**Finding the pressure that gives GeTe (R3m) a chosen density**

Let me now determine at which pressure the density of GeTe (R3m) equals 6.337 g/cm³ to within 0.030 g/cm³. I calculate it with r2SCAN, running GPAW 26.7.0. Runs are possible at 0, 1, 2 and 4 GPa, and at no other settings.

My first calculation is at 1 GPa. It gives 6.185 g/cm³. The current result is too low. I use the fact that pressure raises the density, so 4 GPa is the natural next step. It gives 6.598 g/cm³. A straight line through the last two runs reaches the target at about 2.1 GPa. The nearest setting available is 2 GPa, which gives 6.337 g/cm³. This is close enough to the target of 6.337 g/cm³, and the search ends after three runs.